The question addressed here is the pressure needed for the lattice parameter c of Rb2VAsP (Immm) to reach 10.88 Å within 0.05 Å. It is answered by PBEsol calculations run in VASP 6.6.1. Calculations are available only at 0, 1.5, 3 and 4.5 GPa.

A first calculation at 0 GPa yields 11.82 Å. So far the value is too high. It is known that pressure usually shortens the lattice parameters. The next run accordingly used 1.5 GPa and obtained 11.38 Å.

From a linear estimate through the last two points, the target lies at about 3.2 GPa. The next run therefore uses 3 GPa and gives 11.10 Å. A straight line through the previous two results crosses the target at about 4.2 GPa. Taking the nearest available setting, 4.5 GPa, yields 10.89 Å. With this result inside the tolerance, the search is complete.